## Searching crystals of the CsCl type that contain zinc for a wanted elastic constant C12

Among 9 crystals of the CsCl type that contain zinc, which one reaches an elastic constant C12 of 41.4 GPa, to within 5.0 GPa? Candidates are calculated one by one with r2SCAN in GPAW 26.7.0. The volume per atom of each candidate is known from earlier calculations and is listed below.

```
candidate	volume per atom (Å³)
LiZn	14.255
TiZn	15.234
ZnAu	15.761
ZnIr	13.585
ZnRh	13.494
YZn	22.572
LaZn	26.427
ZnAg	15.547
ZnCu	12.547
```

For crystals of the CsCl type that contain zinc, those whose volume per atom is larger have mostly had an elastic constant C12 that is lower, according to earlier results. That guides which candidate comes next. The calculation for ZnIr, the first candidate, gives 188.9 GPa. The result is above the target. I turn to a crystal with a larger volume per atom, LaZn (26.427 Å³), which gives 38.0 GPa. That matches the target of 41.4 GPa, and the search stops after two runs.